Screening of crystals that contain bismuth for a chosen formation energy

We seek, among 13 crystals that contain bismuth, a crystal whose formation energy equals -0.81 eV/atom to within 0.06 eV/atom. Each candidate is computed in turn with PBE in the unnamed code. From earlier calculations, the volume per atom of every candidate is already known and is given in the following table.

```
candidate           volume per atom (Å³)
Na2AgBi3S6 (C2/m)                  23.84
PtBi2 (CdI2 type)                  28.32
FeMoBiP (Pm)                       17.02
LuScAlBiO6 (R3)                    12.49
Bi3Sb4I3 (C2/m)                    37.90
In6BiSb (P-6m2)                    31.56
Al2Ga3BiAs4 (R3m)                  25.42
BaMnBiAs (I4/mmm)                  28.91
SnPbBi2O6 (P4/mmm)                 16.60
SrMnBiAs (I4/mmm)                  26.65
Mn2Rh2Bi3Sb (Pm)                   22.16
BaNaSnBiO6 (F-43m)                 14.73
GaIn4Bi5 (I-4m2)                   38.88
```

Among crystals that contain bismuth, a larger volume per atom has mostly gone with a higher formation energy in earlier results. The choice of candidates follows this trend.

For BaNaSnBiO6, the first candidate, the calculated formation energy is -1.56 eV/atom. Next is Mn2Rh2Bi3Sb, whose volume per atom of 22.16 Å³ is larger. Its result is -0.07 eV/atom. From a straight line through the two latest points, the target lies near a volume per atom of 18.47 Å³. We calculate FeMoBiP, at 17.02 Å³, and obtain 0.04 eV/atom. For FeMoBiP, the value departs from the target despite the guidance from volume per atom. Other factors evidently matter, and the search goes on. Next is SnPbBi2O6, whose volume per atom of 16.60 Å³ is smaller. Its result is -0.81 eV/atom. With this, the crystal sought is found after four runs.